To find a crystal among 10 crystals that contain phosphorus with a minimum direct gap of 0.7 eV (within 0.1 eV), candidates were calculated one after another at the AM05 level using Quantum ESPRESSO. Structural relaxation preceded these calculations and was done with PBE. The following table lists the mean atomic mass, already known, for each of the candidates.

| candidate | mean atomic mass (u) |
|---|---|
| Al6As5P (P31m) | 47.3 |
| Al4AsP3 (P-43m) | 34.5 |
| BaMg2P2 (P-3m1) | 49.6 |
| Ga4As3P (R3m) | 66.8 |
| GaInAsP (I2_12_12_1) | 72.6 |
| Y4PClO4 (C2/m) | 48.6 |
| Al4As3P (Cm) | 45.5 |
| AlP (wurtzite) | 29.0 |
| AlGa5P6 (P3m1) | 46.8 |
| K4ZnP2 (R-3m) | 40.5 |

In earlier results for crystals that contain phosphorus, crystals with a higher mean atomic mass mostly had a smaller minimum direct gap, which guides the selection here.

Calculated first, AlP has a minimum direct gap of 2.3 eV. The value lies above the target, and the next candidate, Ga4As3P, has a higher mean atomic mass of 66.8 u. It yields 0.4 eV. As the result is too low, Y4PClO4 was taken next because of its lower mean atomic mass, 48.6 u, and it gives 0.7 eV. The search therefore ends with this crystal, which is the one that was sought.